Targeting a given Young's modulus within crystals that contain tungsten

Calculations with PET-OMat-S in UPET were performed for one candidate at a time, to identify which of 12 crystals that contain tungsten has a Young's modulus of 237 GPa within 10 GPa. The candidates and their formation energies, as obtained in earlier calculations, are as follows.

```
candidate,structure,formation energy (eV/atom)
Nb2Co9W,R3m,-0.143
TaNbWC3,P-62m,-0.055
In2FeCu4W,R-3m,0.362
Ta2Co9W,R3m,-0.197
Cr2WN3,P-6m2,-0.453
Ni2W3,Immm,0.145
VW2MoSi8,P4/mmm,-0.395
Nb3Co6AgW3,Cm,0.049
Ta2Nb3WC3N3,P31m,-0.697
HfW4C5,R-3m,-0.027
Ni8W,I4/mmm,-0.069
ZnCdW2Se8,P2,-0.167
```

For crystals that contain tungsten, earlier results indicate that the Young's modulus tends to be lower when the formation energy is higher. This was used to select the next candidate.

For Ta2Nb3WC3N3, the first candidate, the calculated Young's modulus is 401 GPa.

To lower the result, a candidate with a higher formation energy was selected: VW2MoSi8, with -0.395 eV/atom. It gives 367 GPa.

Too high. Moving to a higher formation energy, the next candidate is Ni8W (-0.069 eV/atom), which yields 243 GPa.

This crystal is the one sought, and the search ends after three runs.